# A search among crystals of space group R3 that contain oxygen for a given band gap

We searched among 12 crystals of space group R3 that contain oxygen for one with a band gap of 4.98 eV, within 0.10 eV, calculating the band gap with r2SCAN in GPAW 26.7.0 for one candidate at a time. Structural relaxation had been carried out separately with PBE before the properties were computed.

The mean atomic mass of each candidate is already known and is listed in the following table.

```
candidate   mean atomic mass (u)
BaScAlB2O7                    29
Mg2WGeO6                      40
AlGa3O6                       33
YGa2InO6                      44
KNaTaNbO6                     43
Na2TaNbO6                     42
LuAl2GaO6                     39
La2LuAlO6                     58
ScMn2BiO6                     46
ZnCdSn2O6                     51
NaLiMgC2O6                    16
Sc3InO6                       35
```

For crystals of space group R3 that contain oxygen, a higher mean atomic mass has mostly been found alongside a smaller band gap in earlier results, which informed the order in which candidates were examined. For the first candidate, KNaTaNbO6, we obtain a band gap of 2.68 eV. The value falls short of the target, and we therefore selected BaScAlB2O7, whose mean atomic mass of 29 u is lower. Its calculation gives 5.00 eV. This candidate is accordingly the crystal in question, which brought the search to an end.